The aim is to locate the strain along [11-20] under uniaxial stress for which the density of NbB2 (P6/mmm) comes to 6.74 g/cm³ within 0.01 g/cm³, using PET-MAD-S 1.6 in UPET. The choice is restricted to -2, -1, 0, +1 and +2 %, since those are the only settings at which runs can be made.

Starting at 0 %, the calculation yields 6.80 g/cm³.

Because stretching a crystal usually lowers its density, a result that is too high points toward +2 %. Running that setting gives 6.73 g/cm³.

This is close enough to the target of 6.74 g/cm³, and the search ends after two runs.